# Reaching a target volume per atom in BaZnSO (Cmcm) through the strain along [100] under uniaxial stress

The task is to find the strain along [100] under uniaxial stress that gives BaZnSO (Cmcm) a volume per atom of 18.359 Å³ within 0.010 Å³. Each run is an LDA calculation in SIESTA 5.4.2. Calculations can only be done at -3, -2, -1 and 0 %.

At 0 %, the first calculation gives 18.454 Å³. So far the value is too high. The next setting follows from the fact that stretching a crystal usually gives it more volume, which points to -2 %. Its result is 18.320 Å³. Linearly, the last two runs point to about -1.4 %. The nearest setting is -1 %, and the calculation there gives 18.388 Å³. Neither -2 % nor -1 % gets within the tolerance of the target value 18.359 Å³, although the target lies between their results and no setting lies between them. -1 % is nearer, at 18.388 Å³. Linear interpolation between the two gives about -1.4 %.